At what biaxial strain in the (001) plane does the maximum zone-centre phonon frequency without LO shift of KMgF3 (cubic perovskite) reach 501.3 cm⁻¹, to within 2.0 cm⁻¹? We answer this with calculations using PBEsol in Quantum ESPRESSO 7.5. The setting cannot be varied freely here, because results can be obtained at 0, +1, +2 and +3 % and at no other values.

The first run, at 0 %, gives 467.3 cm⁻¹.
With the first setting taken from one end of the range, the value it gives is too low, and so the search can only continue in one direction. Moving on to +1 %, we obtain 484.0 cm⁻¹.
The straight line through the two latest runs meets the target at about +2.0 %. Taking the nearest available setting, +2 %, we find 500.4 cm⁻¹.
This is within the tolerance of the target, so the search ends here.

The runs discussed so far are gathered here, listed in the order in which they were performed.

```json
[
  {"strain (%)": 0, "max. phonon at Γ, no LO shift (cm⁻¹)": 467.3},
  {"strain (%)": 1, "max. phonon at Γ, no LO shift (cm⁻¹)": 484.0},
  {"strain (%)": 2, "max. phonon at Γ, no LO shift (cm⁻¹)": 500.4}
]
```